# Dependence of the mean nearest-neighbour distance of CdTe (zinc blende) on share of Cd replaced by Hg

To locate the share of Cd replaced by Hg that brings the mean nearest-neighbour distance of CdTe (zinc blende) to 2.7712 Å (tolerance 0.0010 Å), we carried out a series of LDA calculations with GPAW. Calculations are available only at the following settings: 0, 25, 50, 75 and 100 %.

We began at 75 %, which yields 2.7741 Å. This lies above the target. A second run at 50 %, needed to determine the direction of change, yields 2.7711 Å. The result is within the tolerance, so no further runs were required. The exact target of 2.7712 Å corresponds, by interpolation between the runs, to about 50.8 %.